Among 10 crystals of space group Pm-3m, the search is for a crystal with a Young's modulus of 99.6 GPa, within 10.0 GPa, and the candidates are taken one by one and calculated with PBEsol using GPAW.

As a starting point, the table below collects the mean nearest-neighbour distance of each candidate, as obtained in earlier calculations.

| candidate | mean nearest-neighbour distance (Å) |
|---|---|
| Fe3GeC | 2.0076 |
| NaLi3H4 | 2.1282 |
| Mg3ZnS4 | 2.5714 |
| Ti3VN4 | 2.0912 |
| BaB6 | 1.9385 |
| Mg3ZnSe4 | 2.7040 |
| Sc4AsP3 | 2.6465 |
| Zn3PbTe4 | 2.9420 |
| Ca4Se3O | 2.8441 |
| Mg3ZnO4 | 2.1157 |

Previous results for crystals of space group Pm-3m suggest an opposing trend: where the mean nearest-neighbour distance is larger, the Young's modulus is mostly lower, and the search draws on this.

The first candidate is Fe3GeC, and its Young's modulus is calculated to be 384.9 GPa.

With the value too high, the next choice is Mg3ZnSe4, which has a larger mean nearest-neighbour distance of 2.7040 Å and gives 106.3 GPa.

This crystal is therefore the one that was sought, and the search ends here.